# Finding the pressure that gives AlAgS2 (I-42d) its target lattice parameter c

This memo tracks a search: for AlAgS2 (I-42d), what pressure brings the lattice parameter c to 10.2832 Å within 0.0090 Å? Each run uses r2SCAN in VASP. For this study, runs are limited to 0, 1, 2 and 3 GPa, with nothing in between.

We start at 0 GPa and get 10.3402 Å. So far the result is too high. We know that pressure usually shortens the lattice parameters, so that points to 1 GPa as the next setting. It gives 10.2810 Å. Done. At 1 GPa the result is 10.2810 Å, close enough to 10.2832 Å, and it took two runs.